Selection from crystals of space group P4mm on the basis of net spin moment per atom

A crystal with a net spin moment per atom of 1.031 μB, within 0.050 μB, was searched for among 13 crystals of space group P4mm. To this end, the net spin moment per atom was computed with FLEUR, using WC, for one candidate at a time. The structures used here were obtained from a preceding relaxation with PBEsol. The density of states near the Fermi level of each candidate, as known from earlier calculations, is listed in the following table.

| candidate | DOS within 0.2 eV of the Fermi level (states/eV per atom) |
|---|---|
| MnFe2Pd5Pt2 | 1.00 |
| AlCoCu2 | 0.50 |
| Co3Pd3Pt2 | 1.04 |
| PrScZnAg | 3.05 |
| Mn2Cu2AsP | 0.34 |
| GaCoCu2 | 0.52 |
| Cd2Fe3Co3C2 | 0.82 |
| ZnFeCuMo | 0.61 |
| MnFeCo3Ni3 | 1.23 |
| InCoCu2 | 0.70 |
| CdFeNiPb | 0.85 |
| Co3Ni3Pt2 | 1.15 |
| MnCdFePb | 0.87 |

For crystals of space group P4mm, earlier results indicate that the net spin moment per atom is mostly larger when the density of states near the Fermi level is higher. This relation was applied in selecting the candidates. The search was started with Co3Pd3Pt2, giving 0.877 μB. As the value was too low, MnFeCo3Ni3 was taken next because of its higher density of states near the Fermi level of 1.23 states/eV per atom. A value of 1.257 μB was obtained. A straight line through the last two results put the target at a density of states near the Fermi level of about 1.12 states/eV per atom. Of the candidates left, Co3Ni3Pt2 came nearest, at 1.15 states/eV per atom, and gave 0.999 μB. Agreement within the tolerance was thereby obtained, and the search among the crystals was ended after three runs.